This memo tracks a search through 14 crystals of space group Pmmm for a formation energy of −2.5548 eV/atom, within 0.1000 eV/atom. Each candidate is run separately with PBEsol in VASP 6.6.1.

We already have the mean atomic mass for all candidates, as shown in the table.

```
candidate    mean atomic mass (u)
LiYInP2                     54.52
HfNb2WO8                    56.34
Hf3SiO8                     57.63
TaCoNiIr                   122.70
CoNiPtW                    124.14
Li2HfV                      60.83
Al3InN4                     31.47
Zn3Pt3Si2                  104.69
Zr2HfMoSi4                  71.15
Sc2ZrAs2Se2                 69.85
KAgBr2                      76.69
SrCaAsCl                    59.52
Ti2TaRuO8                   42.15
Ga3Cd5                      96.40
```

Within crystals of space group Pmmm, the formation energy is mostly higher when the mean atomic mass is higher, based on earlier results. We lean on that here.

Our first run is on Zn3Pt3Si2, which gives −0.3156 eV/atom.

Above target, so on to Ti2TaRuO8, where the mean atomic mass is lower (42.15 u). It gives −2.5431 eV/atom.

The search is done, since this crystal is the match. Total: two runs.